## Identifying a crystal with a target minimum direct gap among crystals that contain selenium

We sought, among 14 crystals that contain selenium, a crystal with a minimum direct gap of 4.26 eV to within 0.07 eV. Candidates were calculated one after another with PBE0 using VASP. These calculations were performed on structures relaxed earlier with r2SCAN. For all candidates, the mean atomic mass is known in advance, as listed below.

| candidate | structure | mean atomic mass (u) |
|---|---|---|
| Hf2Pt2SeS7 | Cm | 88 |
| Cs2GeSe3 | C2/m | 96 |
| MgHgSe2 | P3m1 | 96 |
| Zn2TeSe | R3m | 84 |
| LaAg2BiSe2O2 | P4mm | 94 |
| Cd2TeSe | I-42d | 108 |
| Cd4Te3Se | P-43m | 114 |
| Mg5Te2Se2S | Imm2 | 57 |
| Hf2Sn2SeS7 | Cm | 75 |
| Zn5Se2S3 | Cm | 58 |
| ScCu3Se3 | R-3 | 68 |
| MgSe | zinc blende | 52 |
| LuVSe4 | I4_1/amd | 90 |
| Zn2TeSe | P3m1 | 84 |

The choice of candidates was guided by earlier results for crystals that contain selenium, in which a higher mean atomic mass mostly goes with a smaller minimum direct gap.

For Mg5Te2Se2S, the first candidate, the calculation yields 3.55 eV. Since the result is too low, MgSe, whose mean atomic mass is lower at 52 u, was calculated next, giving 4.31 eV. This agrees with the target of 4.26 eV within the tolerance, so this crystal is the one sought, identified after two runs.